For Zr2NiPtSi4 (Pm), the question is which biaxial strain in the (001) plane brings the mean nearest-neighbour distance to 2.540 Å, within 0.001 Å. This is answered by calculations with PBE in CP2K 2026.2. Runs are limited to -2, -1, 0, +1 and +2 %, and no intermediate settings are available.

The first run, at -2 %, gives 2.517 Å.
Physically, stretching a crystal usually moves its atoms apart. As the value so far is too low, the next run was made with 0 %, which yields 2.527 Å.
From the last two runs, a linear estimate puts the target at roughly +2.6 %. The run at +2 %, the nearest available setting, gives 2.541 Å.
This lies within the tolerance, and the search is complete after three runs in total.